**Searching films with (110) faces that contain germanium for a target work function**

Among 8 films with (110) faces that contain germanium, one with a work function of 4.58 eV, within 0.05 eV, is sought. Each candidate gets a separate PBE calculation in Quantum ESPRESSO 7.5. For each candidate, the mean nearest-neighbour distance from earlier calculations is as follows:

```
candidate	crystal structure	film	mean nearest-neighbour distance (Å)
NiPtGe2(110)	Pmc2_1	12.4 Å	2.41
Li2CuGe(110)	F-43m	4.2 Å	2.45
GePb(110)	zinc blende	9.1 Å	2.78
CoNiSiGe(110)	Pmm2	4.5 Å	2.32
CoGe(110)	CsCl type	4.1 Å	2.50
LaPtGe(110)	I4_1md	7.6 Å	2.68
WSiGe(110)	I4mm	11.6 Å	2.57
TiNbGe4(110)	F222	6.6 Å	2.56
```

The choice draws on earlier results for films with (110) faces that contain germanium: there, a larger mean nearest-neighbour distance usually comes with a smaller work function.

Candidate one is CoNiSiGe(110), at 4.80 eV.

A larger mean nearest-neighbour distance should lower the result, so NiPtGe2(110) (2.41 Å) follows and gives 4.65 eV.

A linear estimate gives a mean nearest-neighbour distance of about 2.45 Å for the target. Among those left, Li2CuGe(110) with 2.45 Å is closest, and its value is 3.19 eV.

The search closes here. From the results and the rule used to pick candidates, the wanted mean nearest-neighbour distance lies between 2.41 Å and 2.45 Å, and none of the untried crystals has a value in that range. Closest so far: NiPtGe2(110), with 4.65 eV.